Search over share of Cd replaced by Mg for a chosen density of Cd6Te5Se (Cm)

The aim was to find the share of Cd replaced by Mg at which the density of Cd6Te5Se (Cm) reached 4.79 g/cm³, within 0.10 g/cm³. This was determined by calculations with PBEsol in VASP 6.6.1. The runs were restricted to the following settings: 0, 33.3, 50, 83.3 and 100 %.

At 100 %, the starting point, the result was 3.72 g/cm³. At the outermost setting, the first run had returned a value below the target. The search continued on the one remaining side with 83.3 %, which gave 4.08 g/cm³. From the last two runs, a linear estimate placed the target at roughly 50 %. The nearest setting available was 50 %, which gave 4.78 g/cm³. This met the tolerance, and the search stopped after three runs.

Each of the runs described above appears in the table below, in the order in which it was made.

```json
[
  {"share replaced (%)": 100, "density (g/cm³)": 3.72},
  {"share replaced (%)": 83.3, "density (g/cm³)": 4.08},
  {"share replaced (%)": 50, "density (g/cm³)": 4.78}
]
```